Identifying a crystal with a specified band gap among crystals of space group R3m that contain phosphorus

The task is to identify, among 10 crystals of space group R3m that contain phosphorus, one with a band gap of 1.83 eV within 0.07 eV. Calculations with SCAN in VASP are carried out for one candidate at a time. Before the present calculations, PBE had been used to relax the crystal structures. Each candidate's mean atomic mass, known beforehand, is given in the following table.

```json
[
  {"candidate": "Al2AsP", "mean atomic mass (u)": 40.0},
  {"candidate": "Al2BiP", "mean atomic mass (u)": 73.5},
  {"candidate": "In5Sb4P", "mean atomic mass (u)": 109.2},
  {"candidate": "MgRuP2", "mean atomic mass (u)": 46.8},
  {"candidate": "Al4GaP5", "mean atomic mass (u)": 33.3},
  {"candidate": "In2PN", "mean atomic mass (u)": 68.7},
  {"candidate": "GaInAsP", "mean atomic mass (u)": 72.6},
  {"candidate": "Ga5Sb4P", "mean atomic mass (u)": 86.7},
  {"candidate": "Al2SbP", "mean atomic mass (u)": 51.7},
  {"candidate": "GaInP2", "mean atomic mass (u)": 61.6}
]
```

The choice among the candidates draws on earlier results for crystals of space group R3m that contain phosphorus, in which those with a higher mean atomic mass mostly have a smaller band gap.

The first candidate is Al2BiP, whose band gap comes out as 0.00 eV. Because the result is too low, a candidate with a lower mean atomic mass followed, namely Al4GaP5 with 33.3 u. The calculated value is 1.86 eV. This crystal is therefore the one sought, and the search is concluded after two runs.